## A target minimum direct gap among crystals that contain magnesium

Among 10 crystals that contain magnesium, we look for one with a minimum direct gap of 6.554 eV, to within 0.200 eV. Candidates are calculated one after another with G0W0@LDA in ABINIT. The structures used here are those relaxed with PBEsol.

The mean atomic mass is already known for each candidate and is listed below.

| candidate | mean atomic mass (u) |
|---|---|
| MgZnO2 (P3m1) | 30.42 |
| Mg2Si (antifluorite) | 25.56 |
| MgHgSe2 (P3m1) | 95.71 |
| MgPbSeS (P3m1) | 85.63 |
| MgH2 (rutile) | 8.77 |
| KMgBi (P4/nmm) | 90.79 |
| Na2MgZnAs2 (P-4m2) | 47.58 |
| MgO (zinc blende) | 20.15 |
| MgCd2Te2Se (P3m1) | 97.22 |
| KMgF3 (cubic perovskite) | 24.08 |

In earlier results for crystals that contain magnesium, the mean atomic mass and the minimum direct gap mostly move in opposite directions: a higher mean atomic mass, a smaller minimum direct gap. This trend guides the search among the candidates.

MgPbSeS is calculated first and gives 2.441 eV.

The last result is too low, so the next candidate has a lower mean atomic mass: MgZnO2, with 30.42 u. It gives 3.867 eV.

To raise the result, MgH2 is taken next, with a lower mean atomic mass of 8.77 u. It gives 6.466 eV.

MgH2 meets the target with 6.466 eV, after three runs.